We are given 12 crystals that contain titanium. We look for one whose formation energy equals −1.932 eV/atom to within 0.100 eV/atom. Each candidate is calculated separately with PBEsol in Quantum ESPRESSO.

The table lists the volume per atom of each candidate. These values come from earlier calculations.

```
candidate      structure  volume per atom (Å³)
Zr5TiN6             Pmmm                  11.4
TiCuAgRu            P4mm                  14.3
Ti2SiC             P-6m2                  12.9
TiNF        half-Heusler                   9.6
TiCo             WC type                  13.0
TiTaW2              Pmmm                  16.0
BaCaZrTiO6         F-43m                  13.1
Ti2CrSi6            C222                  13.1
ZrHf2TiO8           Pmm2                  10.6
Ca2TiMoO6         P4/mmm                  11.6
ZrTiNb4N6             C2                  10.5
TiWN              P4/nmm                  11.7
```

For crystals that contain titanium, earlier results link the volume per atom to the formation energy. A larger volume per atom mostly comes with a higher formation energy. The search follows this trend. We start with ZrTiNb4N6. The calculation gives −1.466 eV/atom. Too high. Next comes TiNF, with a smaller volume per atom of 9.6 Å³. It yields −1.936 eV/atom. This is within the tolerance. So this crystal is the one we were looking for.